**ZrHf3SeS7 (Cm): effective hole mass controlled by strain along [010] under uniaxial stress**

To locate the strain along [010] under uniaxial stress that brings the effective hole mass of ZrHf3SeS7 (Cm) to 0.304 mₑ (tolerance 0.006 mₑ), we carried out a series of PBE+D3(BJ) calculations with VASP. Calculations are available only at the following settings: -2.4, -1.2, 0, +1.2 and +2.4 %.

We began at 0 %, which yields 0.317 mₑ. As the result lies above the target and a single run does not indicate which way to proceed, we tried +2.4 %, which gives 0.612 mₑ. The previous change moved the value away from the target. A run on the opposite side, at -1.2 %, yields 0.302 mₑ. This agrees with the target of 0.304 mₑ within the tolerance, and the search ends after three runs.